We determine the thickness of a film with (11-20) faces for which the band gap of Zn4SeS3 (P3m1) comes to 2.33 eV, within 0.03 eV, by a sequence of calculations with LDA in VASP. At settings other than 3.8, 5.7, 7.6 and 9.5 Å, no runs could be done.

The search begins at 7.6 Å, where the result is 2.52 eV. The result exceeds the target, and one run alone does not show which way the setting should change. A second run at 9.5 Å gives 2.33 eV. The value 2.33 eV, obtained at 9.5 Å, meets the target after two runs.